Aim: find which of 10 crystals that contain scandium has a maximum zone-centre phonon frequency without LO shift of 247 cm⁻¹, within 20 cm⁻¹. The maximum zone-centre phonon frequency without LO shift is calculated with PET-OMAD-S in UPET, one candidate at a time.

For each candidate, earlier calculations provide the volume per atom. These values are listed below.

| candidate | structure | volume per atom (Å³) |
|---|---|---|
| YScIn2N4 | R-3m | 12.6 |
| YSc6InN8 | C2/m | 11.7 |
| Lu2Mg9Sc | P-3m1 | 23.3 |
| ScAuSi | half-Heusler | 19.1 |
| Sc2ZnCuSi4 | P-4m2 | 15.2 |
| Y2Sc3N5 | I4/mmm | 12.5 |
| Sc2Si2O7 | C2/m | 11.5 |
| ScNbGe4 | F222 | 16.6 |
| CsKScAgCl6 | F-43m | 27.0 |
| YSc4N5 | R-3m | 11.8 |

Guide for the search: in earlier results for crystals that contain scandium, the maximum zone-centre phonon frequency without LO shift is mostly lower where the volume per atom is larger.

1. Start with Sc2ZnCuSi4. The run gives 366 cm⁻¹.
2. This is too high. The next choice is ScNbGe4, whose volume per atom is larger, at 16.6 Å³. It gives 311 cm⁻¹.
3. A straight line through the last two results puts the target at a volume per atom of about 18.2 Å³. Of the candidates left, ScAuSi comes nearest with 19.1 Å³, and it gives 269 cm⁻¹.
4. The last result is too high, so the search moves to a larger volume per atom. Lu2Mg9Sc (23.3 Å³) gives 242 cm⁻¹.

It matches 247 cm⁻¹ within the tolerance. The search ends with this crystal.